**Selection of a crystal with a given formation energy from a set of crystals of three elements**

Which of 9 crystals of three elements has a formation energy of -2.350 eV/atom, to within 0.100 eV/atom, is determined by calculating one candidate after another with SevenNet-l3i5+D3(BJ) in SevenNet. The mean nearest-neighbour distance of each candidate, known from earlier calculations, is listed in the following table.

\begin{tabular}{lrr}
\hline
candidate & structure & mean nearest-neighbour distance (Å) \\
\hline
Mg2TiO4 & P-3m1 & 1.89 \\
Zn2PCl & P3m1 & 2.35 \\
Zr3HfO8 & Immm & 2.10 \\
MgCd7O8 & R3m & 2.17 \\
MgZnF4 & I4\_1md & 2.01 \\
AlGaO3 & R3c & 1.89 \\
Mg2SbI & R3m & 2.72 \\
AlInSe3 & Cm & 2.51 \\
Sn4SeS7 & Pm & 2.59 \\
\hline
\end{tabular}

Earlier results for crystals of three elements show that those with a larger mean nearest-neighbour distance mostly have a higher formation energy. This was used to guide the choice of candidates.

Starting with Zr3HfO8, a value of -3.396 eV/atom is obtained. A crystal with a larger mean nearest-neighbour distance is required because the result lies below the target. Zn2PCl, with a mean nearest-neighbour distance of 2.35 Å, is calculated next and gives -0.437 eV/atom. Assuming a linear relation between the last two points, the target corresponds to a mean nearest-neighbour distance of roughly 2.19 Å. Among the candidates left, MgCd7O8 is closest at 2.17 Å, and it yields -1.193 eV/atom. The search was concluded without a match. The mean nearest-neighbour distance required to reach -2.350 eV/atom was estimated from the preceding results and the guiding rule to lie between 2.10 Å and 2.17 Å, but none of the untried candidates has a value in that range. The nearest value, -3.396 eV/atom, was found for Zr3HfO8.